The question is which of 13 crystals of space group R-3m has a mean nearest-neighbour distance of 2.771 Å, within 0.030 Å. We calculate the mean nearest-neighbour distance with PET-MAD-S 1.6 in UPET, one candidate at a time.

For each candidate we already know the mean atomic mass, as shown below.

| candidate | mean atomic mass (u) |
|---|---|
| InAlN2 | 42.5 |
| Ti2O3 | 28.7 |
| AlGaAu6F12 | 75.3 |
| V3BiSb | 96.7 |
| CaP2C | 28.5 |
| TiVSi2 | 38.7 |
| InAuN2 | 85.0 |
| Ga2CS | 45.9 |
| GeSnS2 | 63.9 |
| ZnPbSe2 | 107.6 |
| Rb2CdSe2O6 | 48.8 |
| BaZnF4 | 46.5 |
| HgPbTe2 | 165.7 |

Within crystals of space group R-3m, earlier results link a higher mean atomic mass to a larger mean nearest-neighbour distance in most cases. This relation shapes the choice of candidates. Our first calculation was for Ga2CS. Its mean nearest-neighbour distance is 2.277 Å. This falls short of the target. A candidate with a higher mean atomic mass is needed, and V3BiSb, with a mean atomic mass of 96.7 u, gives 2.685 Å. From a linear estimate through the last two points, the target corresponds to a mean atomic mass near 107.4 u. The closest candidate left is ZnPbSe2, at 107.6 u, which yields 2.795 Å. The result lies close enough to 2.771 Å, which makes this crystal the one we wanted. The search ended after three runs.